# Searching crystals that contain tin for a target Young's modulus

We look for a Young's modulus of 74.26 GPa, within 2.00 GPa, among 9 crystals that contain tin. Each candidate is calculated in turn with rVV10 in the unnamed code.

The table below collects the volume per atom for every candidate, as found in earlier calculations.

```
candidate,volume per atom (Å³)
Ge3Sn5Te4 (Cm),34.397
SiGeSn2O8 (Immm),10.774
Pt2Sn3S10 (C2/m),22.308
MoSnSeS3 (P3m1),21.998
TiSnSe2S2 (P3m1),23.347
Pt3SnS8 (P-3m1),20.206
SnO (Pnma),19.803
SnO (P4/nmm),18.714
SnO (rock salt),17.037
```

To choose among the candidates, we use what earlier results show for crystals that contain tin: a larger volume per atom mostly comes with a lower Young's modulus.

Candidate 1 is TiSnSe2S2. The calculation gives 50.17 GPa. The result is too low. We move to a crystal with a smaller volume per atom, MoSnSeS3 (21.998 Å³), which gives 59.36 GPa. The value falls short, so the next choice is Pt3SnS8, with a smaller volume per atom of 20.206 Å³. It comes out at 75.99 GPa. Since this lies within the tolerance, the search ends with this crystal.